Among 14 lead-doped crystals, I searched for one whose substitution energy is 5.62 eV to within 0.30 eV. Each candidate was calculated separately with MACE-MPA-0 in MACE 0.3.16. The table below gives the distance to the site's neighbours of each candidate, taken from earlier calculations.

```json
[
  {"candidate": "AlGa2In3Sb6", "crystal structure": "P3m1", "defect": "Pb-doped, cell of 36 atoms", "mean distance to neighbours (Å)": 2.9462},
  {"candidate": "Al3In3AsP5", "crystal structure": "P3m1", "defect": "Pb-doped, cell of 48 atoms", "mean distance to neighbours (Å)": 2.6803},
  {"candidate": "In3Sb2As", "crystal structure": "P3m1", "defect": "Pb-doped, cell of 24 atoms", "mean distance to neighbours (Å)": 2.9083},
  {"candidate": "ScGaIn2O6", "crystal structure": "R3", "defect": "Pb-doped, cell of 40 atoms", "mean distance to neighbours (Å)": 2.2339},
  {"candidate": "TiN", "crystal structure": "rock salt", "defect": "Pb-doped, cell of 32 atoms", "mean distance to neighbours (Å)": 2.2520},
  {"candidate": "Ca4GeN4", "crystal structure": "P2_1/c", "defect": "Pb-doped, cell of 36 atoms", "mean distance to neighbours (Å)": 2.1917},
  {"candidate": "YAl2", "crystal structure": "cubic Laves", "defect": "Pb-doped, cell of 24 atoms", "mean distance to neighbours (Å)": 2.9377},
  {"candidate": "Sc3TiN4", "crystal structure": "Pm-3m", "defect": "Pb-doped, cell of 32 atoms", "mean distance to neighbours (Å)": 2.4467},
  {"candidate": "InAgSe2", "crystal structure": "R-3m", "defect": "Pb-doped, cell of 28 atoms", "mean distance to neighbours (Å)": 3.0087},
  {"candidate": "Al5Mo", "crystal structure": "P6_322", "defect": "Pb-doped, cell of 36 atoms", "mean distance to neighbours (Å)": 2.8742},
  {"candidate": "SrIn2As2", "crystal structure": "P6_3/mmc", "defect": "Pb-doped, cell of 30 atoms", "mean distance to neighbours (Å)": 2.8874},
  {"candidate": "Sc2GeTe4", "crystal structure": "–", "defect": "Pb-doped, sheet, cell of 28 atoms", "mean distance to neighbours (Å)": 3.2193},
  {"candidate": "Ga3In2As5", "crystal structure": "R3m", "defect": "Pb-doped, cell of 30 atoms", "mean distance to neighbours (Å)": 2.7404},
  {"candidate": "LiAlO2", "crystal structure": "R-3m", "defect": "Pb-doped, +1% biaxial strain in the (0001) plane, cell of 52 atoms", "mean distance to neighbours (Å)": 2.1547}
]
```

Among lead-doped crystals, earlier results indicate that a larger distance to the site's neighbours usually comes with a lower substitution energy. This tells me which candidate to try. I started with Pb-doped LiAlO2 and obtained 8.97 eV. The result is above the target. Next came Pb-doped Al3In3AsP5, with a larger distance to the site's neighbours of 2.6803 Å, which gave 1.07 eV. Linear estimate: distance to the site's neighbours of about 2.3776 Å. Nearest remaining candidate: Pb-doped Sc3TiN4, 2.4467 Å. Result: 5.75 eV. That matches the target of 5.62 eV within the tolerance, so this is the crystal I was after.